For ZnSe (zinc blende), the task is to find the share of Zn replaced by Be at which the mean nearest-neighbour distance comes to 2.3220 Å, give or take 0.0100 Å. The runs were done with PBEsol in GPAW. Keep in mind that we can only run the calculations at 0, 25, 50, 75 and 100 %, so the answer has to be one of those settings.

A first run at 75 % gives 2.2649 Å.

Too low so far. To see which way the value moves, a second run was made at 50 %, with the result 2.2961 Å.

From the last two runs, a linear estimate gives about 29 %. Taking the nearest available setting, 25 %, the result is 2.3230 Å.

This one is on target. With 25 %, the value comes out at 2.3230 Å, after three runs in total.